**Finding the biaxial strain in the (001) plane that gives CoNiPt2 (Pmmm) a chosen maximum atomic spin moment**

Which biaxial strain in the (001) plane yields a maximum atomic spin moment of 1.78 μB (within 0.01 μB) for CoNiPt2 (Pmmm)? We answer with PBEsol calculations in GPAW. Only -4.5, -3, -1.5 and 0 % are available as settings for the runs.

The first run, at 0 %, gives 1.90 μB. The run at the extreme setting returns a value above the target. This leaves settings on one side only, and the next candidate there is -1.5 %. It yields 1.88 μB. The direction is right, the step too small. At -3 %, further on, we obtain 1.84 μB. Through the last two results, a straight line hits the target near -5.3 %. At -4.5 %, the nearest setting we can use, we get 1.78 μB. With this run the target 1.78 μB is met within the tolerance. The search is complete after four runs.